We want the mean nearest-neighbour distance of In3As2P (Pmm2) to be 2.669 Å, within 0.004 Å. The question is which share of As replaced by Sb gives this. Calculations with PBEsol in the unnamed code answer it. A calculation is possible at 0, 25, 50, 75 and 100 %, but at no other setting.

At 0 %, the first calculation gives 2.587 Å. Since the first run sits at the end of the range and gives a value that is too low, only one direction is open. We try 50 %. This gives 2.619 Å.

The last step went the right way, but not far enough. So the next run is at 100 %, further on. It gives 2.670 Å. The result lies within the tolerance. We are done after three runs.

The table below lists all runs described above, in the order in which they were made.

| share replaced (%) | mean nearest-neighbour distance (Å) |
|---|---|
| 0 | 2.587 |
| 50 | 2.619 |
| 100 | 2.670 |